Which of 15 crystals that contain aluminium has a minimum direct gap of 2.71 eV, within 0.20 eV? The minimum direct gap is calculated for one candidate at a time, with PBE0 in VASP. All geometries had been relaxed with PBE prior to the calculations reported here. For every candidate, the mean atomic mass is known in advance and given below.

| candidate | structure | mean atomic mass (u) |
|---|---|---|
| AlBBiAs | P3m1 | 80.4 |
| YScAlN3 | P3m1 | 33.8 |
| YAlO3 | I4/mcm | 32.8 |
| ScAlN2 | P4/mmm | 25.0 |
| AlF3 | R-3c | 21.0 |
| AlGaInP3 | P3m1 | 50.7 |
| Al2Ga3N5 | I-4m2 | 33.3 |
| Al3BiO6 | R3 | 38.6 |
| YAlO3 | R-3c | 32.8 |
| YAl5N6 | R32 | 25.7 |
| Al2SiO5 | C2/c | 20.3 |
| Al2Ga3As5 | I-4m2 | 63.8 |
| Al5AgS8 | F-43m | 35.7 |
| AlInO3 | R3c | 38.0 |
| YAlInN3 | I4mm | 45.5 |

The choice here is guided by earlier results for crystals that contain aluminium: a higher mean atomic mass mostly comes with a smaller minimum direct gap.

For YAlO3 (R-3c), the first candidate, the calculated minimum direct gap is 7.59 eV. To bring the value down, the search moves to a higher mean atomic mass. With 63.8 u, Al2Ga3As5 is chosen, and it gives 1.99 eV. To bring the value up, the search moves to a lower mean atomic mass. With 50.7 u, AlGaInP3 is chosen, and it gives 2.36 eV. Next comes AlInO3, whose mean atomic mass of 38.0 u is closest to the linear estimate of 38.3 u. Its result is 4.59 eV. A linear estimate from the last two results places the target near a mean atomic mass of 48.7 u. The closest remaining candidate is YAlInN3 (45.5 u), which yields 2.55 eV. This crystal is the one that was looked for, and the search ends here.